Which biaxial strain in the (0001) plane brings the strain normal to the plane of TiWCN (P-3m1) to 0.488 %, give or take 0.100 %? The answer comes from PBEsol calculations in VASP 6.6.1. Results are available for -1.5, -0.75, +0.75 and +1.5 %, and nowhere in between.

Starting at +0.75 % gives a value of -0.545 %. It is known that a crystal that is stretched in a plane usually gets thinner across it. With the current value too low, the next setting is -1.5 %, and it gives 1.034 %. A linear estimate from the previous two runs gives about -0.72 %. Next comes -0.75 %, the nearest available setting, with 0.525 %. Since this lies within the tolerance of the target, no further runs are needed.